For Al2CoRu (P4/mmm), the thickness of a film with (110) faces is sought at which the density of states near the Fermi level equals 0.90 states/eV per atom within a tolerance of 0.03 states/eV per atom. The calculations use PW91 in FLEUR MaX-R8.1. Structural relaxation preceded the calculations and was carried out with PBEsol. At settings other than 4.1, 6.2, 8.2 and 10.3 Å, no runs could be done.

The search begins at 10.3 Å, where the result is 0.78 states/eV per atom. Since the search began at an end of the range and the result there is too low, only one side of the range is left to examine. The calculation at 6.2 Å gives 1.05 states/eV per atom. Between 6.2 Å and 10.3 Å the result passes the target. A run at the intermediate setting 8.2 Å gives 0.91 states/eV per atom. The result therefore agrees with the target of 0.90 states/eV per atom within the tolerance, and no further run is needed.

Each of the runs discussed above appears in the table below, in order of execution.

```
thickness (Å),DOS within 0.2 eV of the Fermi level (states/eV per atom)
10.3,0.78
6.2,1.05
8.2,0.91
```